The task is to find the strain along [100] under uniaxial stress at which Zr2HfTiO8 (I-42m) has a volume per atom of 10.900 Å³, within 0.010 Å³. The runs use r2SCAN in VASP. Only the following settings are available: -3, -1.5, 0, +1.5 and +3 %.

At 0 %, the first run gives 10.974 Å³.

Here the value is too high. It is known that stretching a crystal usually gives it more volume, so -1.5 % is chosen next. The run gives 10.904 Å³. This is within the tolerance, so the search ends here.